# Screening crystals that contain aluminium for a target formation energy

This entry searches 12 crystals that contain aluminium for one with a formation energy of -0.5355 eV/atom, within 0.0400 eV/atom. Each candidate is calculated in turn with PET-MAD-S 1.6 in UPET 0.3.1.

The table below gives the known mean atomic mass for each candidate.

\begin{tabular}{lrr}
\hline
candidate & structure & mean atomic mass (u) \\
\hline
Ti3AlN4 & P-43m & 28.33 \\
Al4As3P & P-4m2 & 45.46 \\
Al2Ga4SbN5 & Pm & 43.72 \\
AlIn2AsP2 & P3m1 & 65.58 \\
Al2GaInAsP3 & Amm2 & 50.79 \\
Ti4AlInN2 & P-6m2 & 45.16 \\
Al2Ga2SbAs3 & C2 & 67.49 \\
Al4SbAs2P & R3m & 51.31 \\
Al2GaBSb4 & P3m1 & 77.69 \\
Al2In2Sb3P & Pmm2 & 84.98 \\
AlIn5N6 & P31m & 57.09 \\
Ti2Al12WMo & I4/mmm & 43.71 \\
\hline
\end{tabular}

As a guide, earlier results show that crystals that contain aluminium with a higher mean atomic mass mostly have a higher formation energy.

First up is Al4As3P, with a result of -0.6404 eV/atom. That is below the target. Next comes Al2GaInAsP3, with a higher mean atomic mass of 50.79 u, and it gives -0.5607 eV/atom. That matches -0.5355 eV/atom within the tolerance, so this crystal is the one sought, found after two runs.